Among 9 crystals that contain germanium, one with a minimum direct gap of 3.07 eV, within 0.10 eV, was sought. Each candidate was calculated in turn with PBE in VASP. Before these calculations, the structures had been relaxed with LDA.

The table below lists the known mean atomic mass of each candidate.

| candidate | structure | mean atomic mass (u) |
|---|---|---|
| Cs2GeCl6 | Fm-3m | 61.24 |
| Zr2SiGeO8 | I-4 | 34.26 |
| GeO2 | P6_222 | 34.88 |
| SiGeSnO6 | P2 | 35.05 |
| HfSiGe2O8 | C2/m | 39.99 |
| SiGe2SnO8 | C2/m | 35.00 |
| KGe3P3 | Pmc2_1 | 49.99 |
| Si2GeN4 | Pm | 26.40 |
| SiGe7 | P3m1 | 67.06 |

Among crystals that contain germanium, earlier results had shown that the minimum direct gap was mostly smaller where the mean atomic mass was higher. The candidates were picked with this in mind.

First, HfSiGe2O8 was calculated: 2.66 eV.

Being too low, the result pointed to a lower mean atomic mass. SiGeSnO6 (35.05 u) was calculated next and gave 3.12 eV.

Target met: SiGeSnO6, with 3.12 eV, after two runs.